Which of 10 crystals that contain ruthenium has a band gap of 0.85 eV, within 0.03 eV? To answer this, the band gap was calculated one candidate at a time using G0W0@PBE in VASP 6.6.1. The crystal structures used here had already been relaxed with r2SCAN before these calculations were carried out.

For each candidate, the mean atomic mass is already known, as shown in the table below.

```
candidate,mean atomic mass (u)
RuSi (zinc blende),64.58
RuP2 (Pnnm),54.34
TiRuO3 (R3c),39.39
PtRu (P4/mmm),148.07
Ru4Si3Ge (R3),70.15
TiRuO3 (Cc),39.39
RuAs2 (Pnnm),83.64
RuSi (P2_13),64.58
TiRuTe (half-Heusler),92.18
TiRuO3 (R-3),39.39
```

Previous results for crystals that contain ruthenium reveal a tendency for a higher mean atomic mass to accompany a smaller band gap, and the candidates were chosen with this in mind. The search begins with TiRuO3 (R3c), for which the calculation gives 1.03 eV. This is too high, so the next candidate should have a higher mean atomic mass: RuP2, with a mean atomic mass of 54.34 u, which gives 0.87 eV. This value is sufficiently close to the target, so this crystal is the one the search was aiming for.